**Finding a crystal with a target Young's modulus among crystals of space group P1**

Using SevenNet-0 in SevenNet, we compute the Young's modulus of 14 crystals of space group P1 one by one until a candidate reaches 124 GPa within 6 GPa. Earlier calculations give the following values of mean nearest-neighbour distance for the candidates.

| candidate | mean nearest-neighbour distance (Å) |
|---|---|
| Al3GaTe2Se2S2 | 2.39 |
| Ga5InAs5P | 2.46 |
| SiGeSnO6 | 1.71 |
| Sr3CaIn2Pd4 | 2.92 |
| ScAlGa4In2O12 | 1.91 |
| LiCuAgTeS3I | 2.43 |
| TiSiGe2N4O2 | 1.75 |
| Ba3SrIn4O10 | 2.23 |
| Hf3WO8 | 2.08 |
| Si2GeSn3Se12 | 2.40 |
| SiGe3N4O2 | 1.74 |
| MgSi2Ge2Sn3N8 | 1.89 |
| KNaGa2O4 | 2.14 |
| Al3In5O12 | 1.98 |

The choice of candidates follows a trend seen in earlier results for crystals of space group P1. In these, a larger mean nearest-neighbour distance usually comes with a lower Young's modulus.

Ga5InAs5P comes first, with a calculated Young's modulus of 67 GPa. A smaller mean nearest-neighbour distance should raise the result, so we calculate KNaGa2O4, with 2.14 Å, and find 128 GPa. This crystal is therefore the one we look for, and the search ends.